Formation energy of Al2CdS4 (spinel) as a function of share of S replaced by Se

Calculations with LDA in Quantum ESPRESSO are used to determine the share of S replaced by Se at which Al2CdS4 (spinel) has a formation energy of −1.10 eV/atom, within 0.02 eV/atom. Because the runs were restricted to 0, 37.5, 62.5, 87.5 and 100 %, intermediate settings are not considered here.

For the first run, at 62.5 %, the value obtained is −0.89 eV/atom. Too high a value after one run leaves the direction open, so 100 % is tried next and gives −0.78 eV/atom. The previous step was in the wrong direction. A run on the opposite side, at 37.5 %, yields −0.97 eV/atom. Further along in the same direction, at 0 %, the calculation gives −1.11 eV/atom, as the previous step was too short. This lies within the tolerance, and the search ends. An interpolation between the calculated points places exactly −1.10 eV/atom at about 2.7 %.